Finding the share of Ge replaced by Si at which ZrGe3O8 (P2/m) reaches a given lattice parameter c

Which share of Ge replaced by Si gives ZrGe3O8 (P2/m) a lattice parameter c of 8.93 Å, within 0.01 Å? Runs with PBEsol in GPAW 26.7.0 settle the question. Calculations are available only at the following settings: 0, 33.3, 66.7 and 100 %.

At 100 %, the first run yields 8.87 Å. Because the first setting lay at the limit of the range and the value came out too low, only one side is left to search. The run at 66.7 % gives 8.93 Å. With this value inside the tolerance, the search is complete after two runs.